**Searching crystals that contain aluminium for a given band gap**

Target: a band gap of 1.70 eV, within 0.10 eV. Candidates: 14 crystals that contain aluminium. Method: MS2 in VASP 6.6.1, one calculation at a time. The crystal structures were relaxed beforehand with a different method, PBEsol.

The mean atomic mass of each candidate is already known:

```
candidate   structure  mean atomic mass (u)
KHf2AlO6       P4/mmm                 51.91
MgAlGaO4          R3m                 26.43
Al3NiPtIr        P4mm                 87.82
AlB3PN3            Cm                 16.55
AlFe2Co3        P-3m1                 52.58
Al2CuAg2Ir      P-4m2                 87.58
Y2AlIn2N5        R-3m                 50.45
Al2Mo4CN        P-3m1                 57.97
Al4Ag          I4/mmm                 43.16
Al3GaB2N6          P1                 21.36
Al2CuPt2Ir      P-4m2                116.65
AlInO3            R32                 37.96
Al3GaIn2N6         Cm                 38.70
Al4SbAs3        I-42m                 56.81
```

Earlier results for crystals that contain aluminium show a trend. Those with a higher mean atomic mass mostly have a smaller band gap. This guides the choice.

Start with MgAlGaO4. Result: 3.23 eV.

Too high. Next comes a crystal with a higher mean atomic mass, AlFe2Co3 (52.58 u). Result: 0.00 eV.

Draw a straight line through the last two results. The target falls at a mean atomic mass of roughly 38.82 u. Next: Al3GaIn2N6, with 38.70 u. It gives 1.65 eV.

The tolerance is met, so this is the crystal we wanted.